### Adjusting pressure to reach a target lattice parameter c in B6P (R-3m)

Target for this search: a lattice parameter c of 11.7753 Å for B6P (R-3m), within 0.0070 Å, set by choosing the pressure. The runs are done with PBE in Quantum ESPRESSO. Runs are possible only at the following settings: 0, 1.5, 3 and 6 GPa.

The first run, at 6 GPa, gives 11.7147 Å. The value so far is too low. Because pressure usually shortens the lattice parameters, the next run uses 1.5 GPa, which gives 11.8119 Å.

Following a linear estimate from the last two results, the target lies near 3.2 GPa, so the next run is at 3 GPa. It gives 11.7787 Å. This lies within the tolerance, so the search ends here.

All of the runs mentioned above appear in the following table, in the order they were carried out.

\begin{tabular}{lr}
\hline
pressure (GPa) & c (Å) \\
\hline
6 & 11.7147 \\
1.5 & 11.8119 \\
3 & 11.7787 \\
\hline
\end{tabular}